**Searching crystals of space group P2/m for a target effective electron mass**

Using PBEsol in CP2K 2026.2, the effective electron mass is calculated candidate by candidate until one of the 11 crystals of space group P2/m comes within 0.020 mₑ of 0.903 mₑ. Before these calculations, the crystal structures had been relaxed with r2SCAN. Each candidate's minimum direct gap comes from earlier calculations and is shown in the following table.

```json
[
  {"candidate": "HfZn4SnO8", "minimum direct gap (eV)": 1.7},
  {"candidate": "Cd4SiGeO8", "minimum direct gap (eV)": 0.7},
  {"candidate": "SiSn3O8", "minimum direct gap (eV)": 1.3},
  {"candidate": "Bi4S3O3", "minimum direct gap (eV)": 0.4},
  {"candidate": "Zr3SiO8", "minimum direct gap (eV)": 2.5},
  {"candidate": "SiGe3O8", "minimum direct gap (eV)": 2.1},
  {"candidate": "HfCd4SiO8", "minimum direct gap (eV)": 1.2},
  {"candidate": "Mg4HfSnO8", "minimum direct gap (eV)": 3.5},
  {"candidate": "Y4S3O3", "minimum direct gap (eV)": 0.8},
  {"candidate": "HfGe4SnO8", "minimum direct gap (eV)": 1.6},
  {"candidate": "ZrHf3O8", "minimum direct gap (eV)": 3.7}
]
```

The choice of candidates follows a pattern seen in earlier results for crystals of space group P2/m: a larger minimum direct gap mostly comes with a larger effective electron mass. First in line is SiGe3O8, with an effective electron mass of 0.282 mₑ. Since the value is below the target, a candidate with a larger minimum direct gap is chosen: ZrHf3O8, at 3.7 eV. Its result is 0.899 mₑ. The search ends here, since this crystal meets the target of 0.903 mₑ.